# Matching a wanted Debye temperature among crystals that contain niobium

Goal: find which of 10 crystals that contain niobium has a Debye temperature of 480 K, within 20 K. Candidates are calculated one at a time with PET-MAD-S 1.6 in UPET.

Earlier calculations give the following mean nearest-neighbour distance for the candidates:

```
candidate          mean nearest-neighbour distance (Å)
Ti2NbSi2Ge (P2/m)                                2.582
Nb6AlGa (P-4m2)                                  2.662
Hf3Nb2C5 (I4/mmm)                                2.260
TiNb2MoN4 (P-6m2)                                2.163
TiNbSi2 (Pmmm)                                   2.590
Nb3V2CN4 (Amm2)                                  2.161
Nb12BiSb3 (Fm-3)                                 2.715
NbV2CN2 (Pm)                                     1.964
NbVCN (P-6m2)                                    2.040
NbMo3C2N2 (P3m1)                                 2.168
```

The choice is guided by earlier results for crystals that contain niobium: there, a larger mean nearest-neighbour distance mostly means a lower Debye temperature. Starting with NbMo3C2N2, we obtain a Debye temperature of 664 K. The result is above the target, so the next candidate has a larger mean nearest-neighbour distance. Ti2NbSi2Ge, at 2.582 Å, gives 399 K. This is too low, so next is a crystal with a smaller mean nearest-neighbour distance: Hf3Nb2C5, with 2.260 Å. It gives 582 K. The search has ended without a match. The results so far and the search rule put the wanted mean nearest-neighbour distance between 2.260 Å and 2.582 Å, but no untried candidate falls in that range. The closest result came from Ti2NbSi2Ge, with 399 K.